The biaxial strain in the (001) plane at which the minimum direct gap of HfTiO4 (I-4m2) equals 2.62 eV, to within 0.02 eV, is found by calculations in VASP with PBEsol. The set of settings for which results can be obtained is limited to -2.4, -1.2, 0, +1.2 and +2.4 %.

The first run, at 0 %, gives 2.51 eV. The value lies below the target. With only one run, the direction is unknown, so -2.4 % is tried next. It yields 2.68 eV. From the last two runs, a straight line puts the target near -1.6 %. Taking the closest setting, -1.2 %, gives 2.58 eV. The search ends without a match. The neighbouring settings -2.4 % and -1.2 % give results on either side of 2.62 eV, and both lie outside the tolerance. The nearer of the two is -1.2 % (2.58 eV). Linear interpolation places the target at about -1.7 %.